Which of 10 crystals that contain sulfur reaches a band gap of 2.02 eV, within 0.06 eV? Candidates are calculated one after another with HSE06@PBE in GPAW. Geometries come from an earlier relaxation with PBE+D3(BJ).

Candidates and their mean atomic mass, known beforehand:

| candidate | structure | mean atomic mass (u) |
|---|---|---|
| SbAsSeSI2 | P2_1 | 94 |
| YBi2SbS6 | Cm | 82 |
| AlGa4In3S8 | P3m1 | 57 |
| Sn3Se2S4 | C2/m | 71 |
| Bi4Se5S | C2/m | 126 |
| SiSeS | Pban | 46 |
| Bi2Sb2Se3S3 | Pm | 99 |
| ZrHfS4 | P2_1/m | 66 |
| Sb8Te5S7 | Pm | 92 |
| Sn2SeS3 | Pmc2_1 | 69 |

Earlier results for crystals that contain sulfur show that those with a higher mean atomic mass mostly have a smaller band gap. This guides the choice of the next candidate.

YBi2SbS6 is calculated first and gives 1.49 eV.

To raise the value, ZrHfS4 (mean atomic mass 66 u, so lower) is tried: 1.64 eV.

The value is too low. AlGa4In3S8, whose mean atomic mass is lower at 57 u, gives 2.03 eV.

That meets the target within the tolerance. This crystal is the one sought, and the search ends here.